# Search over biaxial strain in the (0001) plane for a target minimum optical phonon frequency of LiPF6 (R-3)

Runs with PBE in Quantum ESPRESSO 7.5 were carried out on LiPF6 (R-3) to find the biaxial strain in the (0001) plane that gives a minimum optical phonon frequency of 43.56 cm⁻¹, within 1.00 cm⁻¹. For this question, results can be obtained at 0, +1, +2 and +3 % only.

A first run was made at +3 %, giving 34.30 cm⁻¹. Since the first run, at an extreme setting, gave a value that was too low, the settings on one side only are left. The next run is made with +1 %, giving 52.37 cm⁻¹. A linear estimate from the last two runs places the target near +2.0 %. The closest available setting is +2 %, where 43.40 cm⁻¹ was obtained. The value is accepted, since it falls within the tolerance of the target. The search ends after three runs.